Si5Ge5Sn2C2 (R3m): the strain along [0001] under uniaxial stress needed for a target mean nearest-neighbour distance

The aim is the strain along [0001] under uniaxial stress at which the mean nearest-neighbour distance of Si5Ge5Sn2C2 (R3m) comes to 2.2462 Å, within 0.0009 Å. The runs use PET-MAD-S 1.6 in UPET. Only the settings -2, -1, 0, +1 and +2 % can be computed.

A first calculation at 0 % returns 2.2542 Å. The current value is too high, and stretching a crystal usually moves its atoms apart. This points to -2 % as the next setting. It gives 2.2464 Å. The result lies close enough to 2.2462 Å, within the tolerance, and the search is complete.